Finding a crystal with a target band gap among crystals that contain cadmium

Among 14 crystals that contain cadmium, which has a band gap of 1.07 eV, within 0.07 eV? To find out, we calculated the band gap of one candidate at a time with SCAN in GPAW 26.7.0. The geometries entering these calculations come from a prior relaxation with PBE.

The table below lists the mean atomic mass of each candidate, which is already known.

```
candidate           mean atomic mass (u)
CdSnSeS (P4/mmm)                   85.54
MgCdSeS (P3m1)                     61.94
MgCd3Te2Se2 (P3m1)                 96.83
Cd3SnSe2S2 (P3m1)                  84.75
Be3CdSe2S2 (P3m1)                  45.19
Cd2TeSe (R3m)                     107.85
MgZn2CdO4 (Cm)                     41.43
BaCd2P2 (P-3m1)                    84.82
Cd3Sn3B2C2 (P-6m2)                 73.90
ZnCd3Se2S2 (P3m1)                  78.08
ZnCd3Te2Se2 (Cmm2)                101.97
Zn3CdSe2S2 (P3m1)                  66.33
BaCd2Sb2 (P-3m1)                  121.13
ZnCd3Se4 (P-43m)                   89.81
```

Among crystals that contain cadmium, a higher mean atomic mass mostly goes with a smaller band gap, according to earlier results. This guides which candidate to try next. A first calculation for Zn3CdSe2S2 gives 1.62 eV. This is above the target, so we turned to Cd3SnSe2S2, whose mean atomic mass of 84.75 u is higher. Its result is 1.11 eV. This crystal is the one we were looking for, and the search ends here.